The maximum zone-centre phonon frequency without LO shift of 9 crystals that contain calcium is calculated one candidate at a time, with LDA in VASP, until one comes within 20 cm⁻¹ of 278 cm⁻¹. The table below lists the volume per atom of each candidate as obtained in earlier calculations.

```
candidate	structure	volume per atom (Å³)
Ca2PI	R-3m	27.36
Ca2TiSnO6	I4/m	11.49
Ca2MgO3	P-3m1	11.68
BaCaHf2O6	Amm2	13.60
CaFe2AsP	I4mm	14.44
Ca3SbN	Pm-3m	21.45
Ca2CdO3	P-3m1	12.84
Ca2ScTaO6	P4/mmm	12.50
CaAl2	I4/mmm	20.87
```

Earlier results for crystals that contain calcium show that a larger volume per atom mostly goes with a lower maximum zone-centre phonon frequency without LO shift. This tendency guided the choice of candidates.

For the first candidate, Ca2CdO3, the maximum zone-centre phonon frequency without LO shift comes out as 506 cm⁻¹.

Since the result is too high, CaAl2 is chosen next for its larger volume per atom of 20.87 Å³. Its calculated value is 273 cm⁻¹.

As the result lies within the tolerance, the search ended with this crystal.